### Dependence of the maximum zone-centre phonon frequency without LO shift of SiGe3 (P-4m2) on strain along [100] under uniaxial stress

For SiGe3 (P-4m2), the strain along [100] under uniaxial stress is sought that gives a maximum zone-centre phonon frequency without LO shift of 382.8 cm⁻¹, with a tolerance of 0.4 cm⁻¹. All runs use PBE in GPAW. Only the settings -1.5, -0.75, 0, +0.75 and +1.5 % are available for the calculations.

First setting: 0 %. Result: 384.9 cm⁻¹. Above target, direction unknown. Second run at -1.5 %: 389.3 cm⁻¹.

On a linear estimate the target lies at about +0.72 %. Of the settings available, +0.75 % is nearest. It gives 382.6 cm⁻¹. This meets the target of 382.8 cm⁻¹ within the tolerance, and the search stops here.